Target: a mean nearest-neighbour distance of 2.3265 Å for TaCu3S4 (P-43m), with a tolerance of 0.0030 Å. The setting to vary is the share of S replaced by Se, and the calculations use PBEsol in Quantum ESPRESSO. Only the settings 0, 25, 50, 75 and 100 % are available, so the search is limited to these values.

We start at 0 % and get 2.3164 Å. The value from the first run, made at the extreme setting, is too low. With only one direction left, we take 50 % next. The result is 2.3409 Å. From the last two runs, a linear estimate points to 21 %. Rounding to the nearest available setting, we run at 25 % and obtain 2.3245 Å. This is within the tolerance, so the search ends here.